In this section I try to find which of 12 crystals of space group P4mm has a formation energy of -1.282 eV/atom to within 0.090 eV/atom, calculating the formation energy of one candidate after another with PBE in VASP.

For each of the candidates, the mean nearest-neighbour distance had already been calculated previously, and the values are listed below.

<table>
<tr><th>candidate</th><th>mean nearest-neighbour distance (Å)</th></tr>
<tr><td>AlAgPtIr</td><td>2.68</td></tr>
<tr><td>Cd3CoAgRu3</td><td>2.70</td></tr>
<tr><td>YSc2GaN4</td><td>2.15</td></tr>
<tr><td>HfTi2Sn3O9</td><td>2.01</td></tr>
<tr><td>Zr2HfTaN4</td><td>2.24</td></tr>
<tr><td>Al4CoNi2Pt</td><td>2.52</td></tr>
<tr><td>Cs2Mg2BiSb</td><td>3.29</td></tr>
<tr><td>AlCoRuSn</td><td>2.62</td></tr>
<tr><td>FeNiPtMo</td><td>2.60</td></tr>
<tr><td>AlCoRuGe</td><td>2.54</td></tr>
<tr><td>Ti3Ta3C4N2</td><td>2.18</td></tr>
<tr><td>BaSr3Sc2Nb2O12</td><td>2.16</td></tr>
</table>

For crystals of space group P4mm, earlier results indicate that a larger mean nearest-neighbour distance usually goes together with a higher formation energy. This helped in deciding which candidate to try.

Starting with Al4CoNi2Pt, the formation energy comes out as -0.710 eV/atom. The value is above the target, so the search moves to a candidate with a smaller mean nearest-neighbour distance. This is Ti3Ta3C4N2, whose mean nearest-neighbour distance is 2.18 Å, and it gives -1.007 eV/atom. As this is too high, a crystal with a smaller mean nearest-neighbour distance was needed, so HfTi2Sn3O9 (mean nearest-neighbour distance of 2.01 Å) came next and gave -2.363 eV/atom. Drawing a straight line through the last two results, the target would be reached at a mean nearest-neighbour distance of about 2.15 Å, so the nearest remaining candidate, YSc2GaN4 (2.15 Å), was calculated next and gives -1.291 eV/atom. This value is sufficiently close to the target, so this crystal is the one the search was aiming for.